I want to find the biaxial strain in the (0001) plane at which Cr2Mo4CN5 (P3m1) has a density of 8.328 g/cm³, to within 0.020 g/cm³. The runs use SevenNet-0 in SevenNet 0.13.0. The calculations can be set up at -3.6, -2.4, -1.2 and 0 %, and at no other settings.

I start at 0 %, which gives 8.062 g/cm³. So far the result is too low. It is known that stretching a crystal usually lowers its density. That points to -2.4 % as the next setting, and it gives 8.318 g/cm³. This meets the target of 8.328 g/cm³ within the tolerance, which ends the search.